Matching a desired bulk modulus within crystals that contain iodine

We search 13 crystals that contain iodine for a bulk modulus of 34 GPa within 2 GPa. The bulk modulus of each candidate is calculated separately with PET-MAD-S 1.6 in UPET. Previous calculations give the mean nearest-neighbour distance of all candidates. They are shown in the following table.

| candidate | mean nearest-neighbour distance (Å) |
|---|---|
| Cs2GePbI6 (P4/m) | 3.2244 |
| KSr2AsI2 (P-6m2) | 3.3093 |
| ScCu2IN2 (P-6m2) | 2.1683 |
| Rb2SnPbI6 (P4/mmm) | 3.3735 |
| CsGeI2Cl (P4/mmm) | 3.0417 |
| Cs2TeICl5 (I4mm) | 2.8756 |
| CsPbI3 (Pnma) | 3.3368 |
| CsKICl (R3m) | 3.3793 |
| Bi2SeSI2 (Pmc2_1) | 2.8439 |
| CaIF (P4/nmm) | 2.6714 |
| CsPbIF2 (Pmmm) | 2.8250 |
| Cs4SnPb3I12 (I4/m) | 3.3299 |
| Y2PICl2 (Pmmm) | 2.8001 |

Earlier results are available for crystals that contain iodine. They show that the bulk modulus mostly falls as the mean nearest-neighbour distance rises, so a larger mean nearest-neighbour distance points to a lower bulk modulus. This guides the selection.

Candidate 1 is CsKICl. Its bulk modulus is 13 GPa.

Too low a result calls for a smaller mean nearest-neighbour distance. The candidate CsGeI2Cl, at 3.0417 Å, gives 21 GPa.

This result is too low, so the next candidate should have a smaller mean nearest-neighbour distance. It is Cs2TeICl5, with a mean nearest-neighbour distance of 2.8756 Å, and gives 11 GPa.

Contrary to the expected trend, Cs2TeICl5 lies further from the target. The mean nearest-neighbour distance alone does not decide the outcome. Since the value is too low, CaIF is taken next for its smaller mean nearest-neighbour distance of 2.6714 Å. The result is 34 GPa.

The crystal therefore meets the target. No further candidates were examined.